The biaxial strain in the (0001) plane is sought at which Ga2In2AsP3 (R3m) has a volume per atom of 24.76 Å³ (tolerance 0.10 Å³). Runs are done with GFN1-xTB in tblite. No settings other than -3, -1.5, 0, +1.5 and +3 % can be run.

The initial calculation is made at 0 % and returns 24.26 Å³. Status: the value is too low. It is known that stretching a crystal usually gives it more volume. Setting +3 % lies on the side this indicates, and its result is 25.24 Å³. A straight line through the two latest points meets the target near +1.5 %, so +1.5 % is chosen. Result: 24.75 Å³. This agrees with the target within tolerance, which ends the search.